Finding the biaxial strain in the (001) plane that gives Ta2Nb2Al10CuAg (I4/mmm) the wanted volume per atom

We want the biaxial strain in the (001) plane at which Ta2Nb2Al10CuAg (I4/mmm) has a volume per atom of 16.86 Å³, within 0.03 Å³. The calculations for this are done with PBE in VASP. We can only run the calculations at the following settings: 0, +1, +2 and +3 %. Values in between are not available.

The first run, at 0 %, gives 16.24 Å³. So far the value is too low. Here some physics helps: stretching a crystal usually gives it more volume. Following that, we try +1 % and get 16.44 Å³. With a straight line through the two latest results, we expect the target near +3.1 %. The nearest setting we have is +3 %, and there we get 16.86 Å³. This result is within the tolerance, and we are done after three runs.